# Finding the crystal among crystals of space group P4/mmm that contain gold with the wanted longitudinal speed of sound

The aim here is to find, among 12 crystals of space group P4/mmm that contain gold, one with a longitudinal speed of sound of 3.113 km/s to within 0.050 km/s. Each candidate gets its own PET-OMat-S calculation in UPET 0.3.1, one after the other.

For each candidate, the volume per atom is known from calculations done before. The values are:

\begin{tabular}{lr}
\hline
candidate & volume per atom (Å³) \\
\hline
InAu & 21.402 \\
In4CuAu & 23.245 \\
NaAuCl2 & 22.333 \\
InNi2Au & 14.781 \\
VZn2Au & 15.100 \\
InNiAu2 & 16.880 \\
InAuPd2 & 17.108 \\
In4NiAu & 22.348 \\
Zn2AuRe & 15.288 \\
Al6AuSn & 18.114 \\
InCu2Au & 15.798 \\
InAu2Pd & 17.981 \\
\hline
\end{tabular}

Previous calculations on crystals of space group P4/mmm that contain gold show a pattern: where the volume per atom is larger, the longitudinal speed of sound is mostly lower. This steers our choice.

Our first calculation, for InNiAu2, gives 3.433 km/s. The result is above the target, so the next pick has a larger volume per atom. That is Al6AuSn, with 18.114 Å³, and it gives 3.984 km/s. For Al6AuSn the result moved away from the target, which shows that the volume per atom alone does not settle it. The search continues. To bring the value down to the target, we chose a crystal with a larger volume per atom, namely In4CuAu at 23.245 Å³. The result is 3.119 km/s. This is the one we were looking for, found after three runs.